## Search among gallium-doped crystals for a given change in volume per atom

This section looks among 14 gallium-doped crystals for one whose change in volume per atom lies within 0.100 % of 1.296 %. Each candidate was calculated in turn with PBEsol in the unnamed plane-wave code.

Earlier calculations provide the following values of the distance to the site's neighbours for the candidates.

```
candidate,crystal structure,defect,mean distance to neighbours (Å)
Zr2InC,P6_3/mmc,"Ga-doped, cell of 32 atoms",3.2145
Ir4SiGe3,R3,"Ga-doped, cell of 32 atoms",2.8056
Mg2InAgTe4,I-42m,"Ga-doped, cell of 32 atoms",2.6454
BN,wurtzite,"Ga-doped, cell of 72 atoms",1.7934
Co3Si,P6_3/mmc,"Ga-doped, cell of 24 atoms",2.4754
RhSn2,I4/mcm,"Ga-doped, cell of 24 atoms",3.1735
Si11Ge3,Cm,"Ga-doped, cell of 28 atoms",2.3996
CuAgHgGeTe4,I-4,"Ga-doped, cell of 32 atoms",2.6316
LiTaO3,R3c,"Ga-doped, cell of 40 atoms",2.0417
MgZnTe2,R3m,"Ga-doped, cell of 32 atoms",2.7670
FeCo,CsCl type,"Ga-doped, cell of 32 atoms",2.4572
LaPt2Si2,Cmme,"Ga-doped, cell of 30 atoms",2.5732
Al3Pt2,P-3m1,"Ga-doped, −0.8% biaxial strain in the (0001) plane, cell of 45 atoms",2.7992
MnCo2Si,Heusler,"Ga-doped, cell of 32 atoms",2.4574
```

In earlier results for gallium-doped crystals, those with a larger distance to the site's neighbours mostly had a smaller change in volume per atom. I relied on this when choosing the next candidate. A first calculation for Ga-doped Ir4SiGe3 gave 0.460 %. To bring the value up, I chose Ga-doped LaPt2Si2, whose distance to the site's neighbours is smaller at 2.5732 Å. Its result was 0.673 %. I estimated the required distance to the site's neighbours at about 1.8935 Å with a straight line through the last two points. Ga-doped BN, at 1.7934 Å, was the closest match left and gave 2.297 %. A straight line through the last two results put the target at a distance to the site's neighbours of about 2.2741 Å. Of the remaining candidates, Ga-doped Si11Ge3 came nearest (2.3996 Å) and gave 0.037 %. From the last two results, a linear estimate pointed to a distance to the site's neighbours of about 2.0619 Å. Among the remaining candidates, Ga-doped LiTaO3 was closest, with 2.0417 Å, and its result was 1.284 %. This crystal is the one that was sought, and the search ended after five runs.